**The volume per atom of Mo (bcc) as a function of share of Mo replaced by Ta**

Our task is to find the share of Mo replaced by Ta that brings the volume per atom of Mo (bcc) to 15.779 Å³, within 0.100 Å³. Each trial is a calculation with PET-MAD-S 1.6, run in UPET 0.3.1. Runs can only be made at 0, 25, 50, 75 and 100 %.

The first run, at 25 %, gives 16.183 Å³. Too high. Since one run gives no direction, the next run is at 50 %, and it yields 16.788 Å³. The last two runs define a straight line. It meets the target at about 8 %, so we take the nearest setting, 0 %. The result is 15.809 Å³. The result lies within the tolerance, so no further runs are needed.